The target was an ionisation energy of 6.511 eV, within 0.020 eV, for HfSn3Se8 (single layer), to be reached by choosing the share of Se replaced by S. The calculations were done with HSE06@PBE in GPAW 26.7.0. Relaxed structures were taken from prior PBEsol calculations. The calculations could be set up only at the following settings: 0, 25, 62.5, 75 and 100 %.

The search began at 75 %, which gave 6.933 eV. Since the result was too high and a single run did not show the direction, 25 % was tried next. The value there was 6.568 eV. The last step went the right way but not far enough, so the next run was at 0 %, further on. It gave 6.461 eV. Between the adjacent settings 0 % and 25 %, the result passed through 6.511 eV without either value landing within the tolerance. The recorded best was 0 %, with 6.461 eV. On a straight line between the two results, the target would be reached at about 12 %.